## Looking through crystals that contain beryllium for a target density

Which of 12 crystals that contain beryllium has a density of 4.7 g/cm³, within 0.1 g/cm³? We calculate the density with r2SCAN in the unnamed plane-wave code, one candidate at a time. We already have the mean atomic mass for all candidates, as listed below.

| candidate | mean atomic mass (u) |
|---|---|
| Zn2BeTe3 (Imm2) | 87.1 |
| BePbP2 (R3m) | 69.5 |
| MnBe3 (Cu3Au type) | 20.5 |
| ZnBeTe2 (I-42d) | 82.4 |
| MgBeC (half-Heusler) | 15.1 |
| BeO (wurtzite) | 12.5 |
| Na2Be2O3 (P2_1/c) | 16.0 |
| Be3P2 (Ia-3) | 17.8 |
| BeAg2SnS4 (I-4) | 59.0 |
| BeAl2O4 (P2_1/m) | 18.1 |
| Be3Sn (P-6m2) | 36.4 |
| MgBe3Te4 (P-43m) | 70.2 |

In earlier results for crystals that contain beryllium, the mean atomic mass and the density mostly rise together, so a higher mean atomic mass points to a higher density. This guides the choice.

For BePbP2, the first candidate, the calculated density is 5.4 g/cm³.

The value lies above the target. We therefore choose a crystal with a lower mean atomic mass, namely BeAg2SnS4 (59.0 u), which gives 4.6 g/cm³.

This result meets the tolerance, so this crystal is the one we wanted.